Goal: find the biaxial strain in the (001) plane at which ScAlN2 (P4/mmm) has a density of 4.10 g/cm³, give or take 0.01 g/cm³. Method: PBEsol in VASP 6.6.1. The settings we could run are 0, +1.2, +2.4 and +3.6 %. Nothing in between was computed.

Starting at 0 % gives 4.17 g/cm³. Stretching a crystal usually lowers its density. Given that the value is too high, +1.2 % is the sensible next setting, and it gives 4.10 g/cm³. Good enough. The search ends here, after two runs in total.